Matching the strain normal to the plane of InAs (wurtzite) to a target through the biaxial strain in the (0001) plane

We searched for the biaxial strain in the (0001) plane that brings the strain normal to the plane of InAs (wurtzite) to 0.60 % within 0.10 %, using PBEsol in Quantum ESPRESSO 7.5. We can run at -2, -1, +1 and +2 % and at no other setting.

At +2 %, the starting value is -1.14 %. The current value is too low. A crystal that is stretched in a plane usually gets thinner across it, so +1 % is the next choice, and it gives -0.55 %. A linear estimate from the last two runs puts the target at about -0.9 %, so we run the closest setting, -1 %, and get 0.58 %. The target, 0.60 %, is met within tolerance, and the search ends.